At which biaxial strain in the (001) plane does the mean nearest-neighbour distance of Fe3RhN (Pm-3m) come to 2.0806 Å, within 0.0007 Å? This was determined from MACE-MPA-0 calculations in MACE. Within this study, runs can be made at -1, -0.5, 0, +0.5 and +1 % and at no other setting.

A first calculation at 0 % results in 2.0877 Å. At this stage the result was too high. It is known that stretching a crystal usually moves its atoms apart, so −1 % was chosen next, giving 2.0740 Å.

The linear estimate from the last two runs is about −0.52 %. Choosing the nearest setting, −0.5 %, gives 2.0808 Å. This lies within the tolerance, and the search for 2.0806 Å ended after three runs.